### Finding the strain along [100] under uniaxial stress that gives ReMo3S8 (Imm2) a chosen uniaxial stress

The aim here is to find the strain along [100] under uniaxial stress that gives ReMo3S8 (Imm2) a uniaxial stress of 1.98 GPa, within 0.50 GPa. All runs use LDA, in SIESTA. Values can be obtained at -2.4, -1.2, +1.2 and +2.4 %, but not in between.

The first setting is −2.4 %. It gives −5.49 GPa. So far the value is too low. It is known that more stretching needs more tensile stress. The search therefore moves to −1.2 %, which gives −2.55 GPa. By a linear estimate from the last two runs, the target lies at about +0.6 %. The next run is at +1.2 %, the closest setting. It gives 2.16 GPa. With this, the target is reached. Three runs were needed in total.